Here I looked for the strain along [001] under uniaxial stress that gives ZrO2 (P4_2/nmc) a density of 6.19 g/cm³, allowing a deviation of 0.01 g/cm³. All runs used PBEsol in SIESTA 5.4.2. Keep in mind that we can only run the calculations at -3, -1.5, 0, +1.5 and +3 %, so the answer has to be one of those settings.

The first run, at 0 %, gives 6.12 g/cm³. The current result is too low, and stretching a crystal usually lowers its density. Putting those two together, the next setting to try was -3 %. It gave 6.27 g/cm³.

A linear estimate from the last two runs suggests -1.4 %. I ran the nearest available setting, -1.5 %, and got 6.19 g/cm³. Since this is within the tolerance, the search is finished, with three runs in total.